**Identifying a crystal with a target volume per atom among crystals of space group Cmcm**

We sought, among 10 crystals of space group Cmcm, a crystal with a volume per atom of 22.50 Å³ to within 0.50 Å³. Candidates were calculated one after another with PBE+D3 using CP2K. The known values of the mean atomic mass for the candidates are given in the following table.

```
candidate,mean atomic mass (u)
Al2SiO5,20.26
LiH2BrO,20.97
SrPb,147.41
CaSi6,29.80
InAs,94.87
BaSi6,43.69
Na2AuAs,79.47
MgAl2Cu,35.45
CaSi,34.08
LiH2ClO,12.08
```

Earlier results establish a tendency within crystals of space group Cmcm: those with a higher mean atomic mass mostly have a larger volume per atom. The candidates were chosen with this in mind.

The calculation for InAs, taken first, gives 24.07 Å³. With the value above the target, the search moved to Na2AuAs, a crystal with a lower mean atomic mass (79.47 u), which gives 22.39 Å³. With the tolerance met, this crystal is identified as the one sought.